This section searches 16 crystals that contain sulfur for one with a density of states near the Fermi level of 0.432 states/eV per atom. A deviation of 0.020 states/eV per atom is allowed. Each candidate is calculated separately with optB88-vdW in VASP. The next table shows one value per candidate. It is the mean nearest-neighbour distance, taken from earlier calculations.

```
candidate  structure  mean nearest-neighbour distance (Å)
NiS        NiAs type                                 2.38
PtSO          P4/nmm                                 2.30
SrCd2S3         Cmmm                                 2.65
NbSnS4         P-6m2                                 2.57
Al2TeS        P4/mmm                                 2.80
TaS2             R3m                                 2.49
Ga2TeS        P4/mmm                                 2.82
CoNiS3           R-3                                 2.25
Co3Pb2S2        R-3m                                 2.34
MoSO          P4/nmm                                 2.27
AgS2N           Imm2                                 1.79
TiSnS4         P-6m2                                 2.55
BaCd2S3         Cmmm                                 2.67
TaSnS4         P-6m2                                 2.56
SnSeS         P6_3mc                                 2.74
Rh3Pb2S2        R-3m                                 2.49
```

Earlier results for crystals that contain sulfur show a trend. Those with a larger mean nearest-neighbour distance mostly have a lower density of states near the Fermi level. We use this to guide the choice. The first crystal to be calculated is NiS. It gives 0.693 states/eV per atom. The last result is above the target. So I looked for a larger mean nearest-neighbour distance. SnSeS has a mean nearest-neighbour distance of 2.74 Å and gives 0.432 states/eV per atom. The result lies within the tolerance. This crystal is the answer, found after two runs.